## Finding the biaxial strain in the (001) plane that gives Y4Sc2GaInN8 (Cm) a set minimum direct gap

We look for the biaxial strain in the (001) plane that brings the minimum direct gap of Y4Sc2GaInN8 (Cm) to 0.688 eV, to within 0.010 eV, with PBEsol calculations run in VASP. No setting other than -3.6, -2.4, -1.2 and 0 % can be run.

We start at 0 % and obtain 0.838 eV.

The first run used an end setting of the range and its result was too high, so only settings on one side remain. The next is −2.4 %, which gives 0.682 eV.

The result is close enough to 0.688 eV, and the search ends here.

Interpolation between runs puts the exact value of 0.688 eV at about −2.31 %.